Matching a target net spin moment per atom within a set of crystals of four elements

Our question is which of 11 crystals of four elements has a net spin moment per atom of 0.207 μB, allowing a tolerance of 0.040 μB. We calculate the net spin moment per atom with RPBE in Quantum ESPRESSO, one candidate after another. The geometry of each crystal was taken from a previous relaxation, which used PBE as its method.

The density of states near the Fermi level of each candidate is already known from earlier calculations, and the table below lists it.

| candidate | structure | DOS within 0.2 eV of the Fermi level (states/eV per atom) |
|---|---|---|
| TiCrMoN3 | P3m1 | 0.460 |
| LaFeSO2 | P4/mmm | 0.542 |
| MnFe3CoPd3 | Pmm2 | 0.857 |
| TiNbPb2O6 | P4/mmm | 0.252 |
| Zr2VPd3Si3 | Amm2 | 0.472 |
| MnCoPd3Pt3 | Pmm2 | 1.083 |
| RbVCuN2 | P-4m2 | 0.336 |
| FeRuBi2O6 | Cm | 0.492 |
| Ba2NbRuO6 | P4/mmm | 0.253 |
| Zr2VIr3Si3 | Amm2 | 0.542 |
| Zr2VRu3Si3 | Amm2 | 0.622 |

For crystals of four elements, earlier results suggest that a higher density of states near the Fermi level usually goes together with a larger net spin moment per atom. This gives us a useful hint about which candidate to try next.

The first candidate is FeRuBi2O6, and the calculation gives a net spin moment per atom of 0.578 μB. The result is too high. Following our rule, we turn to RbVCuN2, which has a lower density of states near the Fermi level of 0.336 states/eV per atom, and obtain 0.195 μB. So this is the crystal we were looking for, with a result close enough to 0.207 μB. The search took two runs.